## Selecting from crystals that contain sulfur by minimum direct gap

Among 11 crystals that contain sulfur, one with a minimum direct gap of 1.563 eV, within 0.070 eV, is sought. The minimum direct gap is obtained with PBEsol in GPAW 26.7.0, one candidate per run. The calculations use geometries relaxed earlier with r2SCAN.

The mean atomic mass is already known for every candidate and is listed below.

| candidate | structure | mean atomic mass (u) |
|---|---|---|
| Lu2BeP2S | P-6m2 | 75 |
| HfSnS4 | I-4 | 71 |
| Al2CuAuS4 | I-4 | 55 |
| ZnCu2SiSeS3 | Cm | 49 |
| LiScS2 | P3m1 | 29 |
| InTlS2 | I4/mcm | 96 |
| CuSbS2 | Pnma | 62 |
| Y2Si2S7 | C2/m | 42 |
| TlBiS2 | R-3m | 119 |
| GeS2 | I-42d | 46 |
| ZnCd5S6 | C2/m | 68 |

The candidates are crystals that contain sulfur. For such crystals that contain sulfur, earlier results link a higher mean atomic mass with a smaller minimum direct gap in most cases. The choice relies on this link.

GeS2 is calculated first and gives 2.696 eV. The result is too high, so the next candidate has a higher mean atomic mass: Lu2BeP2S, at 75 u. It gives 1.331 eV. On a linear estimate, the target corresponds to a mean atomic mass of about 70 u. Among the candidates not yet tried, HfSnS4 is closest with 71 u. Its result is 1.536 eV. This crystal meets the target, which ends the search.